The aim is to find which of 11 crystals of space group R-3 that contain oxygen has a transverse speed of sound of 2.2 km/s, to within 0.1 km/s. The transverse speed of sound is calculated for one candidate at a time with MACE-MPA-0 in MACE.

The candidates, with their previously known mean atomic masses, are these:

| candidate | mean atomic mass (u) |
|---|---|
| ScInB2O6 | 27.74 |
| Na2NbBiO6 | 44.39 |
| TaSn2BiO6 | 72.33 |
| MnFeBi2O6 | 62.47 |
| TaNbAg2O6 | 58.56 |
| La4Zr3O12 | 53.75 |
| La4ZrHf2O12 | 62.94 |
| MgHgC2O6 | 34.49 |
| La2FeBiO6 | 63.86 |
| Sr6Li2SbAsO12 | 42.19 |
| Bi2TeO6 | 71.28 |

Among crystals of space group R-3 that contain oxygen, a higher mean atomic mass has mostly gone with a lower transverse speed of sound in earlier results. This trend is used to choose which candidate to try.

1. The first candidate is MnFeBi2O6, whose transverse speed of sound comes out at 2.4 km/s.
2. This is too high, so a crystal with a higher mean atomic mass comes next: La2FeBiO6, whose mean atomic mass is 63.86 u. It gives 2.2 km/s.

The result is within tolerance of the target, which identifies this as the crystal sought.